### Which pressure gives Mn (bcc) the wanted Fermi velocity

At what pressure does the Fermi velocity of Mn (bcc) reach 2.70 ×10⁵ m/s, within 0.01 ×10⁵ m/s? Calculations with PBE in GPAW 26.7.0 answer the question. The calculations could be run only at 0, 3, 6 and 9 GPa.

The first run, at 0 GPa, gives 2.63 ×10⁵ m/s. The first result, from an end of the range, was too low. All remaining settings lie on one side of it. The next choice is 3 GPa. That run returns 2.70 ×10⁵ m/s. The value falls within the tolerance. With two runs, the search is complete.